For Bi5SbTe8Se (single layer), the strain along a shortest lattice vector under uniaxial stress was sought at which the minimum direct gap equalled 1.00 eV to within 0.01 eV. All runs used PBEsol in the unnamed plane-wave code. Runs were possible only at -0.75, 0, +0.75 and +1.5 %.

Run one was done at 0 % and gave 1.07 eV. The result exceeded the target, and a single run did not show which way to go. A second run at +0.75 % gave 1.04 eV. A linear estimate from the last two results put the target at about +1.75 %. The run was made at +1.5 %, the closest setting, and gave 1.00 eV. This satisfied the target value, 1.00 eV, within the tolerance. The search was stopped after three runs.